Worked example: a target elastic constant C12 among crystals that contain germanium

Find, among 12 crystals that contain germanium, one with an elastic constant C12 of 92 GPa within 6 GPa. Each candidate is calculated in turn with MACE-MPA-0 in MACE. Below, volume per atom for each candidate, taken from earlier calculations.

| candidate | structure | volume per atom (Å³) |
|---|---|---|
| LaMoGe3 | P6_3/mmc | 20.062 |
| Ge4SeS7 | R3m | 20.293 |
| GeSn2Pb2 | R3m | 35.651 |
| Pt4SiGe3 | R3 | 16.054 |
| HfNbGe2O8 | I-4m2 | 11.699 |
| HfNiGe5 | P4/mmm | 18.011 |
| GeSn4C3 | P-43m | 19.188 |
| Ru4Si3Ge | R3 | 13.554 |
| TaVGe2 | R-3m | 16.646 |
| V2Ni6Si3Ge | P3m1 | 11.754 |
| ZrGeC2 | R3m | 14.410 |
| Ta3MoSi4Ge4 | I4mm | 15.095 |

Use the trend found earlier for crystals that contain germanium: a larger volume per atom mostly means a lower elastic constant C12.

1. The first candidate is GeSn2Pb2, with an elastic constant C12 of 26 GPa.
2. To bring the value up, we choose a smaller volume per atom. Ge4SeS7 has 20.293 Å³ and gives 38 GPa.
3. Since the value is too low, ZrGeC2 follows, its volume per atom being smaller at 14.410 Å³. It yields 239 GPa.
4. The last two results, on a straight line, meet the target at a volume per atom of about 18.712 Å³. Nearest among those left: GeSn4C3, 19.188 Å³, giving 85 GPa.
5. A linear estimate places the target at about 18.971 Å³ in volume per atom. Of the remaining crystals, HfNiGe5 (18.011 Å³) is nearest. Result: 96 GPa.

This is the crystal sought, found after five runs.